Which of 15 crystals of space group Cmmm has a shear modulus of 22 GPa, within 5 GPa? To answer this, candidates are calculated one after another with PET-OMat-S in UPET. For each candidate, the mean nearest-neighbour distance was already available from earlier calculations:

```
candidate	mean nearest-neighbour distance (Å)
Pd2Ir	2.7191
YSc8AlN10	2.2194
ZrHf2WN4	2.2372
LaCuPt4	2.7182
SnPb3Se4	3.0725
HfTa4NbC6	2.2422
Co2PtRh	2.6265
CoNiF4	2.0347
Cs3RbCl4	3.5671
Ba2Pd5Pt5	2.8045
ZrCoH2	1.9554
Fe3Co2Pd	2.4814
YFe2ReSi2	2.4983
Mg2InSn	3.1920
SiGeO4	1.8229
```

The next candidate was chosen using a trend from earlier results for crystals of space group Cmmm: a larger mean nearest-neighbour distance mostly goes with a lower shear modulus.

1. Starting with Co2PtRh, the calculated shear modulus is 103 GPa.
2. This is too high, so a crystal with a larger mean nearest-neighbour distance is next: Cs3RbCl4, whose mean nearest-neighbour distance is 3.5671 Å. It gives 7 GPa.
3. Because this is too low, we move to a smaller mean nearest-neighbour distance and calculate SnPb3Se4, whose mean nearest-neighbour distance is 3.0725 Å. This gives 23 GPa.

This is within the tolerance, and the search ended after three runs with this crystal.